**Finding the thickness of a film with (11-20) faces at which MgCdTe2 (R3m) reaches a target electron affinity**

Which thickness of a film with (11-20) faces gives MgCdTe2 (R3m) an electron affinity of 3.40 eV, within 0.02 eV? Runs with r2SCAN in GPAW are carried out until this is settled. Each run must use one of the following settings: 4.6, 6.9, 9.2 and 11.4 Å.

A first calculation is made at 11.4 Å. The result is 3.54 eV.

An initial value above the target, obtained at the limit of the range, left settings on only one side to try. Next was 6.9 Å: 3.40 eV.

This agrees with the target of 3.40 eV within the tolerance, which concludes the search after two runs.